### Which of the crystals that contain nitrogen has the wanted elastic constant C13

The question is which of the 11 crystals that contain nitrogen reaches an elastic constant C13 of 33.6 GPa within 8.0 GPa. Each candidate gets its own calculation with PET-OMat-S in UPET. The candidates and their formation energies from earlier calculations are listed in the table.

```
candidate,structure,formation energy (eV/atom)
TaN,P-62m,-1.188
KCuWN2,P-4m2,0.126
Ti2CrC2N,I4mm,-0.811
AlGaSbN,R3m,-0.069
Sc5FeN6,P-3m1,-1.603
Li2Cd2AsN,R3m,-0.155
HfNb6N7,R-3m,-1.043
AlSbAsN,P3m1,0.045
Hf2Nb3N5,R-3m,-1.301
Ga3P2N,P3m1,-0.242
Y4TaN5,I4,-1.643
```

Among crystals that contain nitrogen, those with a higher formation energy mostly have a lower elastic constant C13. Earlier results show this. The search uses it.

The first calculation, for TaN, gives 167.9 GPa. This is above the target. A candidate with a higher formation energy is needed, and AlSbAsN (0.045 eV/atom) is chosen. It gives 38.9 GPa. This crystal is the one sought. No further candidates need checking.